# Finding the strain along [110] under uniaxial stress that gives BeO (P4_2/mnm) the wanted band gap

The question for this entry: at which strain along [110] under uniaxial stress does the band gap of BeO (P4_2/mnm) reach 7.231 eV, within 0.009 eV? We answer it with LDA calculations in VASP. Runs are possible only at -2, -1, 0, +1 and +2 %.

We start at 0 % and get 7.375 eV. We are above the target and do not yet know which way to move. So the next run is at +1 %, which gives 7.303 eV.

From the last two runs, a straight line predicts the target at roughly +2.0 %. The nearest setting on offer is +2 %. It yields 7.226 eV. That meets the target of 7.231 eV within the tolerance, so no further runs are needed.